Calculations with PBE in CP2K 2026.2 are used to determine the share of Si replaced by Ge at which Pd2Si (P-62m) reaches a volume per atom of 15.358 Å³, allowing a deviation of 0.050 Å³. Calculations are available only at 0, 33.3, 66.7 and 100 %, so the answer can be given only in terms of these settings.

A first calculation at 33.3 % gives a value of 14.904 Å³. The value lies below the target, but one run alone cannot show which way to go, and a second run at 66.7 % therefore follows. It gives 15.342 Å³. This lies within the tolerance of the target, and the search therefore ends here.